## Adjusting pressure to reach a target band gap for KF (rock salt)

This section describes a search for the pressure at which the calculated band gap of KF (rock salt) equals 6.2 eV within 0.1 eV. All runs used PBE as implemented in ABINIT 10.8.3. Runs are available at 0, 4, 8 and 12 GPa and at no other settings.

We began at 0 GPa, which yields 6.0 eV. An undershoot at the very first run, which used the outermost setting, leaves a single direction open. Moving one step in that direction, to 8 GPa, gives 7.0 eV. The results at 0 GPa and 8 GPa enclose the target. A run at the intermediate setting 4 GPa gives 6.6 eV. Between the neighbouring settings 0 GPa and 4 GPa the result passes through the target of 6.2 eV, but neither setting itself comes within the tolerance. The best available result is therefore that for 0 GPa, 6.0 eV. On a linear interpolation, the target corresponds to about 1.3 GPa.

The table below lists all the calculations described above in the order in which they were carried out.

```
pressure (GPa)  band gap (eV)
0                         6.0
8                         7.0
4                         6.6
```